Finding the strain along [001] under uniaxial stress that gives BaLiF3 (cubic perovskite) the volume per atom I want

Which strain along [001] under uniaxial stress brings the volume per atom of BaLiF3 (cubic perovskite) to 11.911 Å³, within 0.009 Å³, can be answered with LDA calculations in SIESTA, and that is what was done here. Runs are only possible at 0, +1, +2 and +3 %, so the answer has to come from one of those settings.

Starting at 0 %, the calculation yields 11.860 Å³. The value so far is too low, and since stretching a crystal usually gives it more volume, the next setting to try is +2 %, which gives 11.979 Å³.

From a straight line through the last two runs, the target should be met at around +0.9 %. The closest setting is +1 %, and it gives 11.914 Å³. So +1 % is the answer, giving 11.914 Å³, and the search needed three runs.